**The energy above the undeformed crystal of SnTe (rock salt) as a function of shear strain ε_xy**

Using r2SCAN in the unnamed plane-wave code, we search for the shear strain ε_xy at which SnTe (rock salt) has an energy above the undeformed crystal of 2.1 meV/atom, to within 0.1 meV/atom. Calculations are available only at +0.29, +0.57, +0.86, +1.14, +1.43, +1.71 and +2 %.

The calculation at +0.57 %, the starting point, gives 0.2 meV/atom. The value so far is too low. Since the energy rises as the crystal is deformed further, the next run used +0.86 %, which gave 0.5 meV/atom. The last step went the right way, yet not far enough. A further run at +1.14 % gives 1.0 meV/atom.

The direction was correct but the step too small. The run at +1.43 %, beyond the last one, yields 1.5 meV/atom. We continue in the same direction to +2 %, since the previous step did not go far enough. This gives 2.9 meV/atom. The target lies between the results at +1.43 % and +2 %, so the next run is at +1.71 %, which lies between them. It gives 2.2 meV/atom. The target of 2.1 meV/atom is thus met within the tolerance, and the search stops here.